**Which of the single layers that contain sulfur has the electron affinity I need**

I looked for a crystal among 11 single layers that contain sulfur with an electron affinity of 3.5 eV, give or take 0.1 eV. Each candidate was calculated in turn with HSE06@PBE in GPAW. I used structures that had already been relaxed with r2SCAN. I collected the band gap of the candidates from earlier calculations in this table:

```
candidate     band gap (eV)
Bi2Sb2Te4SeS          1.174
GeBiSbS4              1.060
Zr3Se2S4              1.968
Mo2TeSe2S             1.831
ZrHf2Se4S2            1.673
BiSbS3                1.424
W2MoSe2S4             2.116
Pb8SeS7               2.212
ZrSn3S8               1.699
SnS                   2.236
In3TeSeS              2.151
```

Earlier results for single layers that contain sulfur show that those with a larger band gap mostly have a smaller electron affinity. I used this to guide the choice.

For Pb8SeS7, the first one I calculated, the electron affinity is 2.6 eV. Since the result is below the target, I picked ZrSn3S8, with a smaller band gap of 1.699 eV. Its result is 5.5 eV. Linear estimate: band gap of about 2.053 eV. Nearest candidate left: W2MoSe2S4 (2.116 eV), result 3.6 eV. That is close enough to 3.5 eV, so the search ends with this crystal.